The search is for one of 8 elemental crystals with an estimated Vickers hardness of 7.18 GPa, give or take 0.10 GPa. Each candidate is calculated in turn with PBE in GPAW 26.7.0.

Previous calculations provide a starting point: the bulk modulus of each candidate, shown here.

| candidate | bulk modulus (GPa) |
|---|---|
| Si (P6_3/mmc) | 89 |
| Si (diamond) | 89 |
| Ge (R-3) | 55 |
| Si (C2/m) | 81 |
| Si (R-3) | 80 |
| Ge (P4_32_12) | 52 |
| C (diamond) | 435 |
| Si (Cmcm) | 77 |

Past results for elemental crystals point the way, since a higher bulk modulus in these crystals has mostly come with a higher estimated Vickers hardness. Si (R-3) goes first, and its estimated Vickers hardness comes out at 9.54 GPa. The result is above the target, so we turn to a crystal with a lower bulk modulus, namely Si (Cmcm) (77 GPa), which gives 7.13 GPa. This crystal fits the target of 7.18 GPa, and the search ends here.